For AlAs (zinc blende), we search for the pressure that brings the volume per atom to 21.13 Å³, accepting any result within 0.03 Å³. All runs use GFN1-xTB in tblite. Runs are available at 0, 0.5, 1, 1.5 and 2 GPa and at no other settings.

The first run, at 1 GPa, gives 21.39 Å³. The value obtained so far is too high. Since pressure lowers the volume per atom, the next run uses 2 GPa, which gives 21.12 Å³. That is within the tolerance, and the search stops here, after two runs in total. By interpolation between the runs, exactly 21.13 Å³ would fall at roughly 1.963 GPa.